Using r2SCAN in VASP, we search for the biaxial strain in its plane at which the minimum direct gap of GaInSe2 (single layer) equals 2.178 eV within 0.010 eV. Runs are possible only at -1.5, -0.75, 0, +0.75 and +1.5 %.

Starting at 0 % gives 1.989 eV. This is too low, and one run does not show which way to go, so a second run follows at -1.5 %. It gives 2.172 eV. This is within tolerance of the target, so the search ends.